# Adjustment of the electronic permittivity of GaN (zinc blende) through the biaxial strain in the (110) plane

For GaN (zinc blende), the biaxial strain in the (110) plane is sought at which an electronic permittivity of 5.59 is obtained, with a tolerance of 0.01. All runs were carried out with r2SCAN in the unnamed plane-wave code. Only the settings -1.2, 0, +1.2 and +2.4 % could be sampled in the runs.

At 0 %, a value of 5.50 is obtained. A second run is required because the first value lies below the target and a single point does not indicate the direction. At +2.4 %, 5.72 is obtained.

A linear estimate from the last two runs places the target at about +1.0 %. The calculation is therefore performed at +1.2 %, the closest available setting, and yields 5.60. The search ends at +1.2 %, which gives 5.60 and thus meets the target after three runs.